Looking for the pressure that gives Si3Ge (R3m) a lattice parameter a of 3.8595 Å (within 0.0010 Å). Using Tersoff in LAMMPS. Settings are limited to 0, 0.5, 1 and 1.5 GPa. Other values cannot be run.

First calculation at 0 GPa gives 3.8802 Å. So far the value is too high. We know that pressure usually shortens the lattice parameters. That points to 1 GPa, which gives 3.8665 Å.

A line through the last two points hits the target near 1.51 GPa. Closest option is 1.5 GPa. Got 3.8598 Å. This meets the target of 3.8595 Å. Done after three runs.